Finding the share of P replaced by Sb that gives GaP (wurtzite) a wanted lattice parameter c

We want the lattice parameter c of GaP (wurtzite) to be 6.696 Å, within 0.040 Å, and vary the share of P replaced by Sb to get there. The calculations use PET-OMat-S in UPET. Possible runs are restricted to the settings 0, 25, 50, 87.5 and 100 %.

We start at 100 % and obtain 7.203 Å.

Next run: 50 %, which gives 6.793 Å. It was chosen because the first run used a setting at one end of the range and gave too high a value, so all remaining candidates lie on one side.

The direction was right but the step too small. A run at 25 % gives 6.588 Å.

No available setting meets the tolerance. The target 6.696 Å falls between the results of the neighbouring settings 25 % and 50 %. Of these, 50 % comes closest, at 6.793 Å. Drawing a straight line between the two results, the target would be reached at about 38 %.